A target lattice parameter c for Nb4CN3 (Pmm2) and the pressure that yields it

At which pressure does the lattice parameter c of Nb4CN3 (Pmm2) reach 5.094 Å, within 0.003 Å? We answer this with calculations using PBE in VASP 6.6.1. The calculations can be done only at 0, 3, 6, 9 and 12 GPa.

At 6 GPa, the first run gives 5.127 Å. The result so far is too high. We know that pressure usually shortens the lattice parameters. So the next run uses 9 GPa. It gives 5.110 Å. By a straight line through the last two points, the target lies at about 11.8 GPa. We run at 12 GPa, the nearest setting. This gives 5.094 Å. The value lies within the tolerance. We stop after three runs.